This search goes through 13 point defects in crystals that contain aluminium to find a substitution energy of −2.2 eV, within 0.2 eV. One candidate is calculated at a time, using SevenNet-l3i5+D3(BJ) in SevenNet.

For each candidate, the change in volume per atom is already known from previous calculations. The table lists these values.

\begin{tabular}{lrrr}
\hline
candidate & crystal structure & defect & change in volume (\%) \\
\hline
InAlN2 & P3m1 & C-doped, cell of 48 atoms & 0.6 \\
Al2GaF9 & Cmmm & O-doped, cell of 24 atoms & 0.9 \\
TaAlFe2 & Heusler & Mn-doped, cell of 32 atoms & 0.0 \\
Al2O3 & C2/m & Hg-doped, cell of 30 atoms & 4.6 \\
Al3Ga2InP6 & Cm & Sn-doped, cell of 36 atoms & 1.3 \\
Al2GaInN4 & Cm & Si-doped, cell of 32 atoms & -0.5 \\
GaAl3N4 & Pm-3m & C-doped, cell of 32 atoms & 0.2 \\
AlPS4 & P222 & F-doped, cell of 24 atoms & -0.7 \\
AlClO & Pmmn & N-doped, cell of 24 atoms & 2.2 \\
Al4TeSeS2 & P3m1 & Cl-doped, cell of 32 atoms & 0.4 \\
AlAs & zinc blende & Si-doped, cell of 32 atoms & -0.5 \\
AlGa3Sb4 & R3m & Sn-doped, cell of 32 atoms & 2.0 \\
ScAlCu2O4 & P-3m1 & N-doped, cell of 32 atoms & 0.6 \\
\hline
\end{tabular}

Among point defects in crystals that contain aluminium, a larger change in volume per atom mostly goes with a higher substitution energy, according to earlier results. The search uses this as a guide.

The first candidate is N-doped ScAlCu2O4. Its substitution energy comes out as 4.2 eV. The result is above the target. A crystal with a smaller change in volume per atom is next, F-doped AlPS4 at −0.7 %, and it gives −2.2 eV. This crystal is the one that was looked for, and the search ends after two runs.